# Tuning the band gap of CeO2 (fluorite) by biaxial strain in the (001) plane

Target: band gap of 2.009 eV for CeO2 (fluorite), within 0.020 eV. Setting to vary: biaxial strain in the (001) plane. Calculations with LAK in VASP. Settings are limited to -2, -1, 0, +1 and +2 %. Other values cannot be run.

Initial setting +1 %. Got 2.062 eV. Over the target. A second setting is needed, +2 %. Result is 1.972 eV. None of the settings gives a result within the tolerance. The target, 2.009 eV, lies between the results of the neighbours +1 % and +2 %. +2 % is nearest, with 1.972 eV. A straight line between them gives about +1.6 % at the target.